I want the biaxial strain in the (100) plane at which TaW2N3 (Amm2) has a density of 16.410 g/cm³, to within 0.050 g/cm³. The runs are MACE-MPA-0 calculations in MACE. I can only run the calculations at -1.5, 0, +1.5 and +3 %.

Run 1, at 0 %, gives 16.064 g/cm³. Stretching a crystal usually lowers its density. With the current value too low, that points me to -1.5 %, and the run there gives 16.375 g/cm³. Close enough to 16.410 g/cm³. I stop the search after two runs.